The question is at which pressure the mean nearest-neighbour distance of Ga2InAsP2 (P3m1) reaches 2.4042 Å, within 0.0030 Å. Calculations with r2SCAN in VASP 6.6.1 provide the answer. Calculations are available only at 0, 2, 4 and 6 GPa, so the search is confined to these settings.

A first run at 0 GPa produces 2.4268 Å. It is known that pressure usually brings the atoms closer together. As the result so far was too high, the search continued with 4 GPa, yielding 2.3882 Å.

From the last two runs, a linear estimate puts the target at roughly 2.3 GPa. The closest setting that can be used is 2 GPa, where the value is 2.4062 Å. This is close enough to the target of 2.4042 Å, and the search ended after three runs.

In the table below, the runs described above appear in the sequence in which they were performed.

| pressure (GPa) | mean nearest-neighbour distance (Å) |
|---|---|
| 0 | 2.4268 |
| 4 | 2.3882 |
| 2 | 2.4062 |